Among 14 crystals that contain antimony, the search looks for one whose shear modulus comes to 30 GPa, give or take 1 GPa, calculating candidates one by one with PET-OMAD-S in UPET.

What earlier calculations tell us about the volume per atom of the candidates is summarised in this table.

```
candidate           volume per atom (Å³)
AlIn3Sb2As2 (C2)                   29.75
Si3Sb4 (P6_3/m)                    31.20
Ga3In3Sb5P (Cm)                    29.80
AlGa3Sb2As2 (Pmm2)                 25.64
Al2InSbAs2 (P3m1)                  26.39
Al4Ga4SbAs7 (Pm)                   23.49
LuYPt2Sb2 (P-4m2)                  22.85
AlGa2SbAs2 (I-4m2)                 24.63
Ga4In3Sb2As5 (R3m)                 26.76
Al2SbAs (Pmc2_1)                   25.84
AlGaIn2Sb4 (I-4)                   31.55
Ga2In2SbAs3 (Cm)                   26.76
Li2TaSbO6 (P4/m)                   11.25
In5Sb3As2 (R3m)                    32.01
```

Among crystals that contain antimony, the volume per atom and the shear modulus tend to move in opposite directions in earlier results, so a larger volume per atom points to a lower shear modulus. This helps decide where to look.

To start with, Al4Ga4SbAs7 is calculated and gives 36 GPa. Being too high, the result points towards a larger volume per atom, so AlGa2SbAs2 is tried next. Its volume per atom is 24.63 Å³, and it yields 33 GPa. That is too high, so the next candidate should have a larger volume per atom: AlGa3Sb2As2, with 25.64 Å³. It gives 33 GPa. Since the value is above the target, the search moves to a crystal with a larger volume per atom, namely Al2InSbAs2 (26.39 Å³), which gives 25 GPa. That is too low, so the next candidate should have a smaller volume per atom: Al2SbAs, with 25.84 Å³. It gives 30 GPa. This result is close enough to the target of 30 GPa, which makes this crystal the one sought.